# Dependence of the mean nearest-neighbour distance of SrLi2Ta2O7 (I4/mmm) on the biaxial strain in the (001) plane

The aim is to find the biaxial strain in the (001) plane at which the mean nearest-neighbour distance of SrLi2Ta2O7 (I4/mmm) reaches 2.0624 Å, within 0.0010 Å. Calculations with PBE in the unnamed plane-wave code are used to answer this. Calculations are available only at the settings -1.2, 0, +1.2 and +2.4 %.

Starting at 0 %, the calculation produces 2.0490 Å. At this stage the value was too low. It is known that stretching a crystal usually moves its atoms apart. The search therefore turned to +2.4 %, and the result was 2.0630 Å. Since this value is within the tolerance of the target value, no further runs are needed. Exactly 2.0624 Å would correspond, by interpolation between the runs, to about +2.30 %.